Calculations with PBEsol in Quantum ESPRESSO are used to find the pressure at which PbTiO3 (P4mm) has a Poisson's ratio of 0.313, to within 0.003. No settings other than 0, 4, 8 and 12 GPa were considered in the runs.

Starting at 0 GPa, a value of 0.263 is obtained. Since the value at the extreme setting was already too low, the search is limited to the settings on one side. 4 GPa is tried next and gives 0.289.

A straight line through the last two runs reaches the target at about 7.7 GPa. The nearest available setting, 8 GPa, gives 0.307. Since the last step fell short, the setting is moved further in the same direction, to 12 GPa. This yields 0.314. This result lies within the tolerance, so no further runs are made.